### A screen of crystals that contain cadmium for a target effective electron mass

Among 8 crystals that contain cadmium, we look for one with an effective electron mass of 0.11 mₑ, within 0.01 mₑ, calculating the effective electron mass with r2SCAN in VASP 6.6.1 for one candidate at a time.

The minimum direct gap of each candidate is known from earlier calculations and is listed below.

```
candidate	minimum direct gap (eV)
La2CdS4 (spinel)	1.5
Cd3Se2S (Cm)	1.2
Zn4CdO5 (I-4m2)	0.7
InCd2CuS4 (I-42m)	0.6
ZnGaIn3CdO8 (R3m)	1.8
Zn3Cd3TeS5 (P3m1)	0.7
CdHgS2 (P-4m2)	0.6
ZnCd6Te6Se (Cm)	1.1
```

Among crystals that contain cadmium, a larger minimum direct gap has mostly gone together with a larger effective electron mass in earlier results. This trend guides which candidate we try next. First in line is Zn4CdO5. Its effective electron mass is 0.14 mₑ. To bring the result down, we pick a crystal with a smaller minimum direct gap, namely InCd2CuS4 (0.6 eV), and obtain 0.11 mₑ. This is close enough to 0.11 mₑ to satisfy the tolerance, and we take this crystal as the result.